**Search over pressure for a target minimum direct gap of H2C9S2I2N2 (P-1)**

Runs with MS1 in VASP were carried out on H2C9S2I2N2 (P-1) to find the pressure that gives a minimum direct gap of 1.453 eV, within 0.020 eV. Before the values were calculated, the structures were relaxed with r2SCAN+rVV10. Only the settings 0, 2, 4 and 6 GPa are available for the runs.

A first run was made at 0 GPa, giving 1.757 eV. The first run was made at an end of the available range, and the value obtained was too high. Only settings on one side therefore remain, and 2 GPa is used next. A value of 1.587 eV is obtained. According to a straight line through the last two points, the target lies at about 3.6 GPa. A run at the nearest setting, 4 GPa, yielded 1.463 eV. The target is met at 4 GPa, with 1.463 eV. In total, three runs were made.